### A crystal with a chosen band gap among crystals of two elements

Aim: find which of 12 crystals of two elements has a band gap of 3.08 eV, within 0.20 eV. The band gap is calculated with HSE06 in VASP, one candidate at a time. The crystal structures were relaxed beforehand with LDA, a different method. Each candidate's mean atomic mass is already available:

| candidate | mean atomic mass (u) |
|---|---|
| ZnSe (zinc blende) | 72.18 |
| SiSn (Imm2) | 73.40 |
| ZnTe (zinc blende) | 96.49 |
| SnO2 (P4_2/mnm) | 50.24 |
| SiGe (Imm2) | 50.36 |
| Si3Ge (C2/m) | 39.22 |
| GeO2 (rutile) | 34.88 |
| SiGe (P3m1) | 50.36 |
| NiO (zinc blende) | 37.35 |
| GeO2 (P4_12_12) | 34.88 |
| Nb2Se5 (Pmmn) | 82.95 |
| SiC (wurtzite) | 20.05 |

Earlier data on crystals of two elements: mean atomic mass and band gap mostly move in opposite directions. So a higher mean atomic mass points to a smaller band gap. This guides the selection. Run 1 is for ZnTe. It gives 2.50 eV. Too low. So the next candidate has a lower mean atomic mass. This is Nb2Se5, at 82.95 u. Result: 0.00 eV. The result of Nb2Se5 contradicts the rule of thumb. It lies further from the target. The mean atomic mass is not the only factor. The search goes on. To bring the value up, the next pick had a lower mean atomic mass. It was NiO, whose mean atomic mass was 37.35 u, and the result was 0.00 eV. The last result is too low, so the search moves to a lower mean atomic mass. SiC (20.05 u) gives 3.15 eV. It meets the target of 3.08 eV within the tolerance. The search stops after four runs.